Screening crystals of two elements for a target minimum optical phonon frequency

Among 9 crystals of two elements, one with a minimum optical phonon frequency of 235.8 cm⁻¹ to within 6.0 cm⁻¹ is sought. Candidates are calculated one after another, using WC in SIESTA 5.4.2.

Earlier calculations give the following values of volume per atom for the candidates.

| candidate | structure | volume per atom (Å³) |
|---|---|---|
| GaN | wurtzite | 11.55 |
| ZnSe | wurtzite | 22.99 |
| MgSi2 | CdI2 type | 19.38 |
| NiAu3 | Cu3Au type | 15.54 |
| Al2In | CdI2 type | 19.77 |
| ZnNi | P4/mmm | 11.54 |
| LaIn3 | Cu3Au type | 26.32 |
| LiGa | Fd-3m | 14.88 |
| ZrN | NiAs type | 11.92 |

Earlier results for crystals of two elements show that those with a larger volume per atom mostly have a lower minimum optical phonon frequency. This guides the choice of candidates.

Starting with Al2In, the calculated minimum optical phonon frequency is 40.6 cm⁻¹.

As the result lies below the target, ZnNi is chosen next for its smaller volume per atom of 11.54 Å³. It yields 237.4 cm⁻¹.

This lies within the tolerance, which identifies this crystal as the one sought.